The aim is to find the share of Zn replaced by Ag at which the volume per atom of LaZn (CsCl type) reaches 26.1 Å³, within 0.1 Å³. Calculations with PBEsol in VASP 6.6.1 are used. Calculations are available only at 0, 33.3, 66.7 and 100 %.

Starting at 0 %, the result is 25.1 Å³. With the value of the first run too low at the extreme setting, the search can proceed in one direction only. It continues with 33.3 %, giving 25.7 Å³. Fitting a straight line to the last two runs puts the target near 56 %. At 66.7 %, the nearest available setting, the result is 26.1 Å³. With 26.1 Å³ at 66.7 %, the search ends after three runs.